The task is to find one of 11 crystals of space group Pm that contain germanium whose shear modulus is 62 GPa, within 2 GPa. The shear modulus is obtained from calculations with MACE-MPA-0 in MACE, made for a single candidate at a time.

The table below gives the volume per atom of every candidate, taken from earlier calculations.

| candidate | volume per atom (Å³) |
|---|---|
| Ni2PdPtSi3Ge | 13.9 |
| Zr2Pt2Si3Ge | 16.6 |
| HfSi2GeO8 | 9.5 |
| CoNi3SiGe3 | 13.1 |
| ZrTa2NbSi3Ge | 16.8 |
| BaZrAl4SiGe3 | 21.7 |
| CoPt3Si2Ge2 | 15.1 |
| CoPt3SiGe3 | 15.5 |
| Co4Ni4Si5Ge3 | 12.4 |
| Pt4Si3Ge | 15.6 |
| CoPd3SiGe3 | 15.2 |

Earlier results for crystals of space group Pm that contain germanium show that those with a larger volume per atom mostly have a lower shear modulus. This guides the choice among the candidates. The search starts with Zr2Pt2Si3Ge, and the result is 37 GPa. To raise the result, a crystal with a smaller volume per atom is chosen, namely Ni2PdPtSi3Ge at 13.9 Å³, and it yields 67 GPa. A straight line through the last two results puts the target at a volume per atom of about 14.4 Å³. Of the candidates left, CoPt3Si2Ge2 comes nearest, with 15.1 Å³, and it gives 64 GPa. This meets the target 62 GPa within the tolerance, and the search among the crystals concludes after three runs.